### Finding the share of O replaced by Se that gives MgO (rock salt) a chosen mean nearest-neighbour distance

We want to find the share of O replaced by Se at which MgO (rock salt) has a mean nearest-neighbour distance of 2.6435 Å, with a tolerance of 0.0300 Å. To do this, we run r2SCAN calculations in VASP at several settings. Only a fixed set of settings is available for the runs, namely 0, 25, 75 and 100 %.

Our first calculation is at 0 %. The result is 2.0975 Å. We started at the edge of the range of settings. That result was too low, which left only the settings on one side as candidates. Of these, 75 % came next, with a result of 2.6226 Å. This result meets the target within the tolerance, so we stopped the search at this point.